The task is to find the strain along [001] under uniaxial stress that gives V7Ru (I4/mmm) a volume per atom of 12.77 Å³ within 0.01 Å³. Each run is a PBEsol calculation in the unnamed plane-wave code. We can run the calculations at -4.5, -3, -1.5 and 0 % and at no other setting.

The first run is at 0 % and gives 12.88 Å³.

So far the value is too high. The next setting follows from the fact that stretching a crystal usually gives it more volume, which points to -3 %. Its result is 12.74 Å³.

The target lies between the results at -3 % and 0 %, so the next run is at -1.5 %, between the two. It gives 12.81 Å³.

Settings -3 % and -1.5 % are neighbours, and their results enclose 12.77 Å³. Neither is close enough. The nearest result is 12.74 Å³, from -3 %. Drawing a straight line between the two, the target would be reached near -2.4 %.